Aim of this experiment: find the strain along the line at right angles to a shortest lattice vector under uniaxial stress that brings the mean nearest-neighbour distance of Bi4Te5Se (single layer) to 3.0562 Å (tolerance 0.0010 Å). Method: PBEsol, as implemented in VASP. Keep in mind that calculations are possible at 0, +1.2, +2.4 and +3.6 % and at no other settings.

We begin with 0 %, which yields 3.0536 Å.

Known from physics: stretching a crystal usually moves its atoms apart. With the current value too low, the search moves to +2.4 % and obtains 3.0615 Å.

From a linear estimate through the two most recent runs, the target should lie at about +0.8 %. The next run is at +1.2 %, the nearest available setting, and gives 3.0586 Å.

Between 0 % and +1.2 % there is no further setting to try. Their results bracket the target of 3.0562 Å, but neither lies within the tolerance, so the search stops here. We report +1.2 % as the closest, with 3.0586 Å, and note that a linear interpolation places the target at about +0.6 %.